The task: find among 11 crystals of space group R3m that contain antimony one whose elastic constant C12 is 97.1 GPa, within 3.0 GPa. I worked through the candidates one at a time with MACE-MPA-0 in MACE.

Here is the volume per atom of each candidate, as found in earlier calculations.

| candidate | volume per atom (Å³) |
|---|---|
| Y2Ni3SbCl | 18.8 |
| AlGa2InSb4 | 31.3 |
| CoNiSi2Sb2 | 16.9 |
| In5B2Sb7 | 31.0 |
| Al4SbAsP2 | 23.2 |
| AlBiSbAs | 25.9 |
| GaBiSbAs | 25.7 |
| Mn2NiPdSb2 | 18.7 |
| BSbN2 | 10.8 |
| InBiSbAs | 28.3 |
| HgGeSb2 | 33.4 |

For crystals of space group R3m that contain antimony, earlier results show a clear tendency: a larger volume per atom mostly comes with a lower elastic constant C12. I let this guide the choice.

1. I started with BSbN2, which gives 187.0 GPa.
2. That is too high, so next comes a crystal with a larger volume per atom: Al4SbAsP2, with 23.2 Å³. It gives 56.1 GPa.
3. Drawing a straight line through the last two results, I expect the target near a volume per atom of 19.3 Å³. The closest candidate left is Y2Ni3SbCl, at 18.8 Å³, which gives 77.8 GPa.
4. A linear estimate points to a volume per atom of roughly 14.9 Å³. Among the remaining crystals, CoNiSi2Sb2 is closest at 16.9 Å³, and its result is 97.0 GPa.

That value is what I was looking for, so the search ends with this crystal.